The aim was to find the biaxial strain in the (001) plane for which Zr2HfNbO8 (P-4m2) has a mean nearest-neighbour distance of 2.071 Å, to a tolerance of 0.002 Å. Calculations were carried out with PBE in CP2K 2026.2. Runs are available at -1.5, -0.75, 0, +0.75 and +1.5 % and at no other settings.

We began at 0 %, which yielded 2.063 Å.

The value obtained so far was too low. Since stretching a crystal usually moves its atoms apart, the next run used +0.75 %, which gave 2.070 Å.

With this value inside the tolerance, the search was concluded.